### The share of Ti replaced by Sn required for a chosen volume per atom in Ti3GeO8 (R3m)

At which share of Ti replaced by Sn does the volume per atom of Ti3GeO8 (R3m) come to 24.46 Å³, to within 0.20 Å³? We answer this question with PBEsol calculations in VASP. The admissible settings for a run are 0, 33.3, 66.7 and 100 %. No other values can be treated.

We begin at 66.7 %, which yields 25.57 Å³.
This value is too high. One run alone cannot show which way to go, so we next calculate at 100 %, with the result 26.62 Å³.
Drawing a straight line through the two most recent points, we expect the target at roughly 31 %. The closest setting we can use is 33.3 %. It gives 24.48 Å³.
This lies within the tolerance of the target, and the search ends here after three runs.